**Locating the share of Sc replaced by Al that yields a desired mean nearest-neighbour distance for ScN (rock salt)**

We determine the share of Sc replaced by Al at which ScN (rock salt) attains a mean nearest-neighbour distance of 2.087 Å to within 0.010 Å, using r2SCAN+rVV10 in VASP 6.6.1. Calculations are available only at 0, 25, 50, 75 and 100 %.

The first run, at 25 %, gives 2.207 Å. With the result above the target and only one point available, a run at 0 % tests the direction. It returns 2.251 Å.

From a straight line through the last two runs, the target lies near 93 %. Running at the nearest setting, 100 %, yields 2.015 Å. The last two results, joined by a straight line, meet the target at roughly 69 %. At 75 %, the nearest setting, the calculation yields 2.093 Å. The result is close enough to the target of 2.087 Å, so no further runs are needed.